In this example we search 11 crystals of space group Cm for an effective hole mass of 0.57 mₑ, allowing 0.03 mₑ, and we calculate the effective hole mass of one candidate at a time with PBE+D3(BJ) in VASP.

Each candidate's minimum direct gap is already available from earlier calculations, and the table below sets these values out.

| candidate | minimum direct gap (eV) |
|---|---|
| ZnCdBr2Cl2 | 3.273 |
| MgCdBr2Cl2 | 3.523 |
| Ga3InSe4 | 0.558 |
| Cd2SbPS6 | 1.502 |
| Mo4Se7S | 1.137 |
| WMo4S10 | 1.243 |
| WMo2Se6 | 1.370 |
| W2Mo2Te3S5 | 1.243 |
| Pt2Sn2SeS7 | 1.167 |
| Ga2InBN4 | 1.061 |
| PtSn3Se2S6 | 0.688 |

Since earlier results for crystals of space group Cm mostly pair a larger minimum direct gap with a larger effective hole mass, we can use the minimum direct gap to steer the search among these candidates.

Beginning with W2Mo2Te3S5, we find an effective hole mass of 1.21 mₑ. As the last result is too high, we pick Ga3InSe4, whose minimum direct gap of 0.558 eV is smaller, and find 0.17 mₑ. The straight line through the two most recent results reaches the target at a minimum direct gap of about 0.821 eV. Choosing the nearest remaining crystal, PtSn3Se2S6 with 0.688 eV, we find 0.58 mₑ. This crystal thus meets the target of 0.57 mₑ within the tolerance, and the search is complete after three runs.